We ask which of 13 crystals that contain cadmium has a band gap of 3.6 eV, within 0.1 eV. We compute the band gap for one candidate at a time with AK13 in VASP 6.6.1. Structural relaxation preceded these calculations and used r2SCAN.

We list the candidates together with their known mean atomic masses.

```
candidate      structure  mean atomic mass (u)
CdCuAgSiS4           I-4                  55.0
LiCdAgSiS4           I-4                  47.9
CdCu2SiSeS3           Cm                  55.3
CdSiO3               R-3                  37.7
CdAgAuSiS4           I-4                  71.7
Ca2CdO3            P-3m1                  40.1
CdPbO3               R-3                  73.5
NaCdAgSiS4           I-4                  49.9
MgCd2O3            P-3m1                  49.5
CdSnO3               R-3                  55.8
CdTe         zinc blende                 120.0
CdCN2               R-3m                  38.1
HfCdO3               R-3                  67.8
```

Earlier results for crystals that contain cadmium show that a higher mean atomic mass mostly goes with a smaller band gap. This trend guides the choice of candidates.

We start with CdSnO3, which gives 2.4 eV.

The result is too low. We therefore pick a crystal with a lower mean atomic mass: CdSiO3, at 37.7 u. It gives 3.6 eV.

This lies within the tolerance, so this crystal is the one looked for.